For ZrPtS4 (P2/c), the pressure is sought at which the minimum direct gap equals 1.12 eV within a tolerance of 0.05 eV. The calculations are done with HSE06@PBE in GPAW. Prior to the calculations, each crystal structure had been relaxed with PBE+D3(BJ). The settings for which runs can be made are limited to 0, 1, 2 and 4 GPa. Values between or beyond these cannot be calculated.

At 1 GPa, the first calculation yields 1.41 eV. As the value exceeds the target and one point gives no direction, a second calculation is carried out at 2 GPa. It yields 1.27 eV. A straight line through the last two runs reaches the target at about 3.1 GPa. The nearest available setting is 4 GPa, which gives 1.03 eV. No available setting meets the target of 1.12 eV. The neighbouring settings 2 GPa and 4 GPa bracket it, yet both results fall outside the tolerance. The nearest is 4 GPa, at 1.03 eV, and linear interpolation between the two places the target at about 3.2 GPa.